A target band gap of 0.93 eV, with a tolerance of 0.01 eV, is set for GaAlAs2 (P-4m2). The required shear strain between [100] and [001] is located by calculations with AM05 in VASP 6.6.1. Calculations can be carried out at 0, +1.8, +3.6 and +5.4 % and at no other settings.

At 0 %, a value of 1.10 eV is obtained in the first run. The first run was made at one end of the available settings, and its value was too high. Only settings on one side remain, so +3.6 % was run next. It gave 0.93 eV. The tolerance is met, and the search is concluded after two runs.